**Matching a wanted elastic constant C12 with one of the crystals of space group P4/mmm**

Here the search runs over crystals, not settings: 15 crystals of space group P4/mmm, each calculated in turn with PET-MAD-S 1.6 in UPET, until one has an elastic constant C12 of 137.86 GPa within 10.00 GPa.

We start from the formation energy values of the candidates, which come from earlier calculations:

| candidate | formation energy (eV/atom) |
|---|---|
| RbWN2F | -0.935 |
| Cs2LiLaCl6 | -2.427 |
| YAlN2 | -1.242 |
| Pt5Rh | -0.024 |
| Cs2NaBiF6 | -2.820 |
| HfWC2 | -0.456 |
| NaAgCl2 | -1.383 |
| K2CuBiF6 | -2.394 |
| HfWCN | -0.741 |
| Cu2ClF | -0.680 |
| NbMo3 | -0.058 |
| RbWAs2F | -0.589 |
| LaSnPb2 | -0.576 |
| InPt6Bi | -0.265 |
| CsAgF2 | -1.786 |

For crystals of space group P4/mmm, earlier results suggest that the elastic constant C12 is mostly higher when the formation energy is higher. We let this guide the search.

The calculation for Cs2LiLaCl6, the first candidate, gives 10.43 GPa.

Too low. We pick a crystal with a higher formation energy, YAlN2 (-1.242 eV/atom), and get 66.67 GPa.

That is too low, so the next crystal should have a higher formation energy: LaSnPb2, with -0.576 eV/atom. It gives 46.88 GPa.

LaSnPb2 does not follow the rule of thumb, since its result is further from the target. So formation energy is only a rough guide, and the search continues. Since the value is too low, the next candidate has a higher formation energy: NbMo3 with -0.058 eV/atom, giving 131.68 GPa.

That matches 137.86 GPa closely enough, and we have found our crystal.